We searched 13 crystals that contain arsenic for one with a band gap of 1.273 eV, within 0.060 eV, computing the band gap of each candidate in turn with PBEsol in SIESTA 5.4.2. The table below lists the formation energy of each candidate, as known from earlier calculations.

| candidate | formation energy (eV/atom) |
|---|---|
| Al3As2P (I-4m2) | -0.4831 |
| In2SbAs (R3m) | -0.1182 |
| BaCd2As2 (P-3m1) | -0.6878 |
| CdAs2O6 (P-31m) | -1.2036 |
| GaBAs2 (R3m) | 0.0218 |
| Al4GaInAs6 (P3m1) | -0.3677 |
| Al3Ga3As5P (P3m1) | -0.3935 |
| GaIn5As5P (Cm) | -0.2288 |
| CaLiAs (P-6m2) | -0.9568 |
| Ga3InSbAs3 (Cm) | -0.2153 |
| AlGa3In2As6 (C2) | -0.2913 |
| AlGaIn2AsP3 (Cm) | -0.3132 |
| Al3SbAs2 (Imm2) | -0.3289 |

In earlier results for crystals that contain arsenic, the band gap was mostly smaller where the formation energy was higher. The search uses this as a guide. For In2SbAs, the first candidate, the band gap is 0.000 eV. The result is under the target, so the next choice was CaLiAs, with its lower formation energy of -0.9568 eV/atom. It gives 0.171 eV. This is too low, so we turned to a crystal with a lower formation energy: CdAs2O6, whose formation energy is -1.2036 eV/atom, gives 1.664 eV. Taken together, the results so far and the rule guiding the search place the wanted crystal at a formation energy between -1.2036 eV/atom and -0.9568 eV/atom, but none of the remaining untried candidates falls in that range. The closest result was that of CdAs2O6, at 1.664 eV, so the search ends here after three runs without a match.